**Searching crystals that contain magnesium for a chosen minimum direct gap**

Among 8 crystals that contain magnesium, we look for a minimum direct gap of 2.65 eV, within 0.04 eV. Calculations with LDA in Quantum ESPRESSO 7.5 handle one candidate at a time.

The following table shows the mean nearest-neighbour distance of each candidate. These values come from earlier calculations.

| candidate | mean nearest-neighbour distance (Å) |
|---|---|
| MgZn2O3 (C2/m) | 2.09 |
| BaMg2Sb2 (P-3m1) | 2.97 |
| MgHgO2 (R-3m) | 1.99 |
| MgC2 (rutile) | 1.54 |
| SrMg2As2 (P-3m1) | 2.74 |
| MgCdS2 (P3m1) | 2.44 |
| MgSe (R3m) | 2.54 |
| Mg6SeS5 (P3m1) | 2.43 |

For crystals that contain magnesium, the mean nearest-neighbour distance and the minimum direct gap tend to move in opposite directions. Earlier results show that a larger mean nearest-neighbour distance mostly means a smaller minimum direct gap. The search follows that hint.

1. We start with MgCdS2. The calculation gives 1.84 eV.
2. This is below the target. A candidate with a smaller mean nearest-neighbour distance should help, and MgC2 has one, at 1.54 Å. Its result is 2.65 eV.

This crystal matches 2.65 eV closely enough. The search is over.